Matching a wanted shear modulus within crystals that contain carbon

Among 10 crystals that contain carbon, one with a shear modulus of 169 GPa, within 7 GPa, is sought. Candidates are calculated one at a time with PET-OMat-S in UPET.

Earlier calculations give the following values of formation energy for the candidates:

```
candidate    structure  formation energy (eV/atom)
TiVCN             P3m1                       -0.78
SiSn3C4          P-43m                        0.56
ZrTi6C2N5           Cm                       -1.53
Cu4SeC4S3N4        R3m                        0.12
Ta2MoCN2         P-6m2                       -0.68
LaLuB4C4          P4/m                       -0.46
CaAs2C            R-3m                        0.20
TiCrCN            Pmmm                       -0.68
Ti2Ta3C5          C2/m                       -0.80
Cs4AgRhC4        P-3m1                        0.19
```

For crystals that contain carbon, earlier results link a higher formation energy mostly to a lower shear modulus. The search uses this to choose candidates. The search starts with TiCrCN, whose shear modulus comes out as 130 GPa. The result is too low, so Ti2Ta3C5 follows, with a lower formation energy of -0.80 eV/atom. It yields 183 GPa. Since the value is too high, the search moves to a higher formation energy: TiVCN (-0.78 eV/atom), giving 165 GPa. This crystal meets the target 169 GPa within the tolerance and ends the search after three runs.